The task is to find the strain along [11-20] under uniaxial stress that gives WSeS (P-3m1) a uniaxial stress of 1.52 GPa. The result may differ from the target by 0.20 GPa. Each run uses CHGNet 0.3.0+D3(BJ) in the chgnet package. Calculations are available only at -1.5, -0.75, +0.75 and +1.5 %.

The first run is at -1.5 %. It gives -1.55 GPa. The last value was too low. It is known that more stretching needs more tensile stress. We therefore try -0.75 %. With this setting the result is -0.61 GPa. The last two runs define a straight line. That line meets the target at about +0.95 %. The next run is at the nearest available setting, +0.75 %, and gives 0.71 GPa. A linear estimate from the last two runs puts the target near +1.67 %. The closest setting that can be used is +1.5 %. The run there gives 1.49 GPa. This value is close enough to 1.52 GPa. The search ends after four runs.